### Screening crystals of space group Cm that contain phosphorus by density

Among 9 crystals of space group Cm that contain phosphorus, we look for one with a density of 4.33 g/cm³, to within 0.06 g/cm³. Each candidate is calculated in turn, with PBE+D3 in SIESTA.

Each candidate's mean atomic mass is known in advance, and the table lists it.

| candidate | mean atomic mass (u) |
|---|---|
| AlGa5P6 | 47 |
| AlGaInP3 | 51 |
| GaIn2P3 | 65 |
| AlGaIn2P4 | 56 |
| B2PN | 17 |
| Al4SbAsP2 | 46 |
| In4SbAsP2 | 90 |
| GaInP2 | 62 |
| Ga4SbAsP2 | 67 |

Earlier results for crystals of space group Cm that contain phosphorus show that those with a higher mean atomic mass mostly have a higher density. We use this to guide the choice.

The first candidate, AlGaInP3, comes out at 3.74 g/cm³. Below the target, so we choose Ga4SbAsP2, whose mean atomic mass of 67 u is higher, and obtain 4.71 g/cm³. The last two results, joined by a straight line, suggest a mean atomic mass of about 61 u. Nearest among the rest is GaInP2 with 62 u, and it comes out at 4.36 g/cm³. This is the crystal we were looking for, found after three runs.